Which of 14 sheets that contain selenium has an electron affinity of 3.89 eV, within 0.06 eV? The electron affinity is calculated with PBE+D3(BJ) in GPAW, one candidate at a time.

Earlier calculations give the following band gap for each of the candidates.

```
candidate                       form  band gap (eV)
GaInSeS      turned 180°, Se over Ga            1.2
GeAsSe                      2 layers            1.6
Y2Te2Se         parallel, Te over Te            0.7
ZrHf3Se3S5              single layer            0.6
GeSn3Se8                single layer            0.4
BiSb5Te6Se3             single layer            0.7
Hf2SnSe3S3                  2 layers            0.3
InCuP2Se6                   2 layers            0.8
WSe2                        4 layers            1.0
Hf2SeS3                 single layer            0.8
ZnPbSe2                 single layer            1.4
Bi2TeSe2     turned 180°, Se over Se            0.9
ZnSe                        4 layers            1.8
ZrHfSe3S                single layer            0.5
```

Since earlier results for sheets that contain selenium show that those with a larger band gap mostly have a smaller electron affinity, the band gap of each candidate offered a guide to where its electron affinity would lie.

The search starts with Hf2SnSe3S3, which gives an electron affinity of 5.53 eV. This is above the target, and GeAsSe is chosen next for its larger band gap of 1.6 eV. It yields 3.93 eV. The crystal therefore meets the condition, and no further candidates need to be checked.